### AgBiS2 (R-3m): the strain along [11-20] under uniaxial stress that gives a chosen band gap

The question here is the strain along [11-20] under uniaxial stress at which the band gap of AgBiS2 (R-3m) comes to 0.434 eV, within 0.010 eV. It is answered by calculations with r2SCAN in VASP. Relaxation of the crystal structures had been done with PBEsol before the present calculations. Calculations can be done at 0, +1.2, +2.4 and +3.6 % and at no other setting.

At 0 %, the first run gives 0.700 eV. A value that is too high at the outermost setting leaves a single direction open. The search therefore continues with +2.4 % and obtains 0.516 eV. A straight line through the two latest results crosses the target near +3.5 %. The closest available setting is +3.6 %, and it yields 0.428 eV. With this value the target of 0.434 eV is met, and no further run is needed.